### Finding the biaxial strain in the (111) plane that gives ZrCu (CsCl type) the wanted density

Goal: find the biaxial strain in the (111) plane at which ZrCu (CsCl type) has a density of 7.757 g/cm³, give or take 0.020 g/cm³. Method: PBEsol in VASP 6.6.1. For this check, the available settings are -3, -1.5, 0, +1.5 and +3 %, so the answer has to come from one of those.

Starting at 0 % gives 7.652 g/cm³. The value so far is too low. Since stretching a crystal usually lowers its density, the next run goes to −3 %, which gives 7.854 g/cm³.

Drawing a straight line through the last two results puts the target near −1.6 %. I ran the nearest setting, −1.5 %, and got 7.759 g/cm³. That is within the tolerance, so the search stops here.